Using Quantum ESPRESSO 7.5 with PBEsol, the linear thermal expansion coefficient at 300 K is calculated for candidates from 11 crystals with the antifluorite structure, one at a time, until one reaches 11.63 ×10⁻⁶/K within 0.70 ×10⁻⁶/K. The candidates and their formation energy, as obtained in earlier calculations, are tabulated below.

| candidate | formation energy (eV/atom) |
|---|---|
| In2Pd | -0.4167 |
| Na2S | -1.0722 |
| Al2Cu | -0.1887 |
| Ga2Pt | -0.5786 |
| Rb2Se | -1.0580 |
| Rb2S | -1.0446 |
| Ca2Pb | -0.5472 |
| Al2Pd | -0.6095 |
| Rb2Te | -0.9854 |
| In2Pt | -0.4852 |
| Mg2Ge | -0.2846 |

Earlier results for crystals with the antifluorite structure show that those with a higher formation energy mostly have a smaller linear thermal expansion coefficient at 300 K, and this guides the choice of candidates.

The first candidate is Ca2Pb, whose linear thermal expansion coefficient at 300 K comes out at 15.46 ×10⁻⁶/K. With the value above the target, a candidate with a higher formation energy is needed, and In2Pd (-0.4167 eV/atom) gives 13.44 ×10⁻⁶/K. A straight line through the two most recent results gives an estimated formation energy of -0.2998 eV/atom for the target. Mg2Ge, whose formation energy of -0.2846 eV/atom is the nearest available, gives 15.51 ×10⁻⁶/K. Mg2Ge does not follow the expected trend: its result is further from the target. The formation energy alone is therefore not a reliable guide, and the search carries on. Since the result is above the target, Al2Cu is chosen next for its higher formation energy of -0.1887 eV/atom. Its result is 11.53 ×10⁻⁶/K. This is the crystal that was sought, and the search ends here.